### Screening of films with (110) faces for a target ionisation energy

Among 10 films with (110) faces, a crystal with an ionisation energy of 4.90 eV, within 0.10 eV, is sought. Candidates are calculated one after the other with PBEsol in GPAW. Earlier calculations provide the band gap of every candidate, as shown below.

| candidate | crystal structure | film | band gap (eV) |
|---|---|---|---|
| MgCdSe2(110) | I-42d | 8.5 Å | 2.0 |
| ScAlN2(110) | P4/mmm | 4.3 Å | 1.1 |
| ZnF2(110) | rutile | 10.0 Å | 3.0 |
| MgTa2O6(110) | Pmn2_1 | 8.9 Å | 3.0 |
| ZrHfO4(110) | I4_1/a | 5.4 Å | 2.9 |
| GaCuS2(110) | I-42d | 9.4 Å | 1.3 |
| Sn4Pb2Te3Se3(110) | P2/m | 3.8 Å | 0.2 |
| CdO(110) | zinc blende | 7.2 Å | 0.6 |
| Zn2GeO4(110) | I-42d | 12.6 Å | 2.0 |
| Mg3Zn2O5(110) | – | 7 Å, Zn at the surface | 1.0 |

For films with (110) faces, it is known from earlier results that a larger band gap mostly goes with a higher ionisation energy. Candidates are chosen with this in mind. A first calculation was made for MgTa2O6(110), giving 8.29 eV. That is too high, so the next candidate should have a smaller band gap: Sn4Pb2Te3Se3(110), with a band gap of 0.2 eV. It gives 4.44 eV. The linear estimate based on the last two results is a band gap of about 0.5 eV. Since CdO(110), with 0.6 eV, comes nearest among the remaining candidates, it was chosen, and 5.81 eV was found. The search has been concluded without a match. On the basis of the results obtained so far and the rule used to guide the search, the wanted crystal is expected to have a band gap between 0.2 eV and 0.6 eV, but none of the untried candidates falls in that range. The closest result, 4.44 eV, was obtained for Sn4Pb2Te3Se3(110).